Crystals of four elements with a prescribed refractive index

Which of the 12 crystals of four elements has a refractive index of 2.759, within 0.040, is found by calculating candidates in turn with PBEsol in VASP. Earlier calculations give the band gap for each candidate, as listed below.

| candidate | band gap (eV) |
|---|---|
| Li2CuPS4 (I-4) | 2.100 |
| SrCaNF (R3m) | 1.797 |
| CsHClF (Ima2) | 5.195 |
| BaHf2SnO6 (P4/mmm) | 3.143 |
| Al2Ag2SeS3 (C2) | 1.628 |
| NaAg2PS4 (I-42m) | 1.516 |
| CsSbP2O8 (P-3) | 3.172 |
| AlGaInN3 (C2/m) | 1.382 |
| Zr2SiGeO8 (Pm) | 2.319 |
| ScAl2InN4 (P2/m) | 1.807 |
| MgTaNbO6 (P4_2nm) | 2.499 |
| Sr2HfPbO6 (Fm-3m) | 2.595 |

Among crystals of four elements, a larger band gap has mostly gone with a lower refractive index in earlier results. The search uses this as a guide. We start with MgTaNbO6. The result is 2.357. Too low. Next is a crystal with a smaller band gap, namely AlGaInN3 (1.382 eV), which gives 2.772. This crystal meets the target 2.759 within the tolerance, so it is the one sought. The search ends after two runs.